## Identifying a crystal with the target elastic constant C13 among crystals that contain gallium

Which of 9 crystals that contain gallium has an elastic constant C13 of 109 GPa within 3 GPa? The elastic constant C13 is calculated with PBEsol in VASP, one candidate at a time. Previously calculated formation energies of the candidates are given in the table below.

```
candidate           formation energy (eV/atom)
Al2Ga3InN6 (P31m)                      -0.8159
AlGaIn2Sb4 (P-42m)                     -0.0810
ScGaCu2O4 (R-3m)                       -1.8961
Al2Ga3InP6 (P3m1)                      -0.4070
Ga2SiS (I-42d)                         -0.2649
AlGaIn2As4 (P-42m)                     -0.2668
YGaN2 (R3m)                            -0.8949
LiGaTe2 (I-42d)                        -0.5789
GaIn2Bi3 (I-4m2)                        0.0642
```

Since earlier results for crystals that contain gallium show that a higher formation energy mostly goes with a lower elastic constant C13, the choice follows this trend.

First, YGaN2 is calculated, giving 87 GPa.

Too low. The next candidate has a lower formation energy: ScGaCu2O4, at -1.8961 eV/atom, gives 109 GPa.

The search therefore ends here, with this crystal as the one sought.